Locating a target formation energy among crystals that contain zirconium

A crystal with a formation energy of −2.365 eV/atom, within 0.100 eV/atom, was searched for among 12 crystals that contain zirconium. To this end, the formation energy was computed with VASP, using PBEsol, for one candidate at a time.

Values of the mean nearest-neighbour distance are available from earlier calculations for all candidates and are collected in the following table.

```
candidate	structure	mean nearest-neighbour distance (Å)
Ca2ZrMnBi4	P-4m2	3.066
Zr2TaGeO8	P-4m2	2.007
Sr3Zr3In2C2	P-4m2	2.568
Zr2SiGeTe8	Pmmm	2.771
ScZrPd4	F-43m	2.761
Zr6ZnCo	Pm-3	2.719
ZrTiCo2Bi2	P-4m2	2.613
ZrTiGe2O6	I4mm	1.949
Zr6ZnNi	Pm-3	2.737
Ba3ZrNb2O9	P4/mmm	2.218
Zr2HfMoB8	Pmmm	2.021
ZrHfMo2Si4	Pmm2	2.600
```

For crystals that contain zirconium, earlier results indicate that the formation energy is mostly higher when the mean nearest-neighbour distance is larger. This relation was applied in selecting the candidates. The calculation for ZrHfMo2Si4, chosen as the first candidate, yielded −0.391 eV/atom. As the value was too high, ZrTiGe2O6 was taken next because of its smaller mean nearest-neighbour distance of 1.949 Å. A value of −2.298 eV/atom was obtained. This crystal matches the target of −2.365 eV/atom within the tolerance and was accordingly taken as the result of the search.